### Finding the biaxial strain in the (001) plane that gives GeSnO2 (P4/nmm) a chosen band gap

At what biaxial strain in the (001) plane does GeSnO2 (P4/nmm) reach a band gap of 1.212 eV, to within 0.040 eV? Calculations with r2SCAN+rVV10 in VASP answer this. The set of possible runs is fixed: -3, -1.5, 0, +1.5 and +3 %.

Starting at 0 %, the result is 0.863 eV.

This is below the target. With only one point, the direction is not yet clear, so we try +1.5 % next, which gives 1.075 eV.

From a straight line through the last two runs, the target should lie near +2.5 %. A run at +3 %, the nearest setting on offer, gives 1.198 eV.

That is close enough to the target of 1.212 eV, and the search stops after three runs.